The question in this part is which of 14 crystals that contain bismuth has a minimum direct gap of 3.81 eV, within 0.10 eV, where the minimum direct gap is calculated for one candidate at a time with HSE06@PBE in GPAW 26.7.0. These calculations start from crystal structures which had been relaxed with PBE beforehand.

For each candidate, the mean atomic mass is already known, as shown in the table below.

\begin{tabular}{lrr}
\hline
candidate & structure & mean atomic mass (u) \\
\hline
Bi4AsBrO4 & C2/m & 105.5 \\
AlBiO3 & R-3c & 56.8 \\
RbZr2BiO6 & P4/mmm & 57.3 \\
KZr2BiO6 & P4/mmm & 52.7 \\
Ba2YBiO6 & Fm-3m & 66.9 \\
BiPO5 & Cc & 45.7 \\
Sr4Bi2O & I4/mmm & 112.1 \\
Cs3KAg2Bi2 & Pm & 133.9 \\
LaGa2BiO6 & I-42m & 58.3 \\
TaPb2BiO6 & Fm-3m & 90.0 \\
BiSI & Pnma & 122.6 \\
KHf2BiO6 & C2/m & 70.1 \\
Ba2TaBiO6 & I4/m & 76.1 \\
Ca2TaBiO6 & I4/m & 56.6 \\
\hline
\end{tabular}

Among crystals that contain bismuth, previous results suggest that when the mean atomic mass is higher, the minimum direct gap is mostly smaller, so this relation was used to select candidates. The search begins with Ba2YBiO6, for which the calculation gives 3.56 eV. As this is too low, a crystal with a lower mean atomic mass was needed, so RbZr2BiO6 (mean atomic mass of 57.3 u) came next and gave 4.05 eV. Drawing a straight line through the last two results, the target would be reached at a mean atomic mass of about 62.0 u, so the nearest remaining candidate, LaGa2BiO6 (58.3 u), was calculated next and gives 3.88 eV. This value is sufficiently close to the target, so this crystal is the one the search was aiming for.